**Which of the crystals of space group R-3m that contain boron has the wanted Young's modulus**

This page tracks a search among 8 crystals of space group R-3m that contain boron. The goal is a Young's modulus of 468.8 GPa, give or take 6.0 GPa. Candidates are calculated one by one with PBEsol in GPAW.

The formation energy of every candidate is already known from earlier calculations. Here they are.

| candidate | formation energy (eV/atom) |
|---|---|
| Mg2HfB6 | −0.3782 |
| ScTi2B6 | −1.0371 |
| Lu2HfB6 | −0.8574 |
| Sc2TiB6 | −0.9559 |
| LuHf2B6 | −0.9798 |
| TaW2B6 | −0.3413 |
| MgHf2B6 | −0.7029 |
| Y2HfB6 | −0.7545 |

Among crystals of space group R-3m that contain boron, a higher formation energy mostly goes with a lower Young's modulus. This comes from earlier results. It helps us pick the next candidate.

We start with Sc2TiB6. The result is 506.6 GPa. Since the value is too high, we look for a higher formation energy. Y2HfB6 has −0.7545 eV/atom. It gives 438.0 GPa. A linear estimate from the last two points suggests a formation energy near −0.8449 eV/atom. The closest remaining crystal is Lu2HfB6, at −0.8574 eV/atom. The result is 475.9 GPa. Result: no match found. The search rule and the data so far put the formation energy of the wanted crystal between −0.8574 eV/atom and −0.7545 eV/atom. Every remaining candidate falls outside that range. Closest result: Lu2HfB6, 475.9 GPa.